Which of 14 crystals of space group P6_3/mmc has a density of 11.1 g/cm³, within 0.4 g/cm³? We calculate the density with r2SCAN in VASP, one candidate at a time.

We already know the mean atomic mass of all candidates, as the following table shows.

\begin{tabular}{lr}
\hline
candidate & mean atomic mass (u) \\
\hline
MoSe2 & 84.6 \\
Hf2O & 124.3 \\
CsTi3 & 69.1 \\
CsH & 67.0 \\
LiCl & 21.2 \\
KBr & 59.5 \\
I & 126.9 \\
MgO & 20.2 \\
BiSe2 & 122.3 \\
Tl & 204.4 \\
Cs3Sc2Br9 & 86.3 \\
ZnS & 48.7 \\
Si2S & 29.4 \\
Y & 88.9 \\
\hline
\end{tabular}

For crystals of space group P6_3/mmc, earlier results point to a simple trend: the mean atomic mass and the density tend to rise together, so a higher mean atomic mass mostly means a higher density. That trend guides our choice.

1. We begin with MoSe2, which gives 6.6 g/cm³.
2. Too low. The next candidate should have a higher mean atomic mass, so we pick I, with 126.9 u, and get 3.7 g/cm³.
3. I did not behave as the rule of thumb suggested: its result moved away from the target. So the mean atomic mass is not the whole story, and we keep searching. We are too low, which points to a crystal with a higher mean atomic mass. With 204.4 u, Tl fits, and it gives 11.3 g/cm³.

That makes this crystal the one we wanted, and the search is done.